**Worked example: which of the crystals of two elements has the wanted volume per atom**

Exercise: search 14 crystals of two elements for a volume per atom of 35.218 Å³. The tolerance is 0.900 Å³. We calculate one candidate at a time with PET-OMat-S in UPET 0.3.1.

The following table lists the mean atomic mass of each candidate, which is known beforehand.

| candidate | mean atomic mass (u) |
|---|---|
| CrO2 (P4_2/mnm) | 28.0 |
| Ag2Mo (Immm) | 103.9 |
| FeCo (P2/c) | 57.4 |
| In3Ag5 (P-3m1) | 110.5 |
| LaSb (rock salt) | 130.3 |
| ZrAg (P4/nmm) | 99.5 |
| Cd3Sb2 (Pn-3m) | 116.2 |
| TiNi3 (P6_3/mmc) | 56.0 |
| Co2Rh (I4/mcm) | 73.6 |
| CoNi3 (Cu3Au type) | 58.8 |
| FeCo (Cmme) | 57.4 |
| ScH2 (fluorite) | 15.7 |
| Cr2P (I4_1/amd) | 45.0 |
| MnAl2 (P4/mmm) | 36.3 |

Earlier results for crystals of two elements show a trend. Those with a higher mean atomic mass mostly have a larger volume per atom. We use this to guide the choice.

1. Step 1: calculate TiNi3. The result is 11.659 Å³.
2. The result falls short of the target. The next candidate should have a higher mean atomic mass. We take LaSb, whose mean atomic mass is 130.3 u, and obtain 35.109 Å³.

The result agrees with the target 35.218 Å³ within the tolerance. The search ends with this crystal after two runs.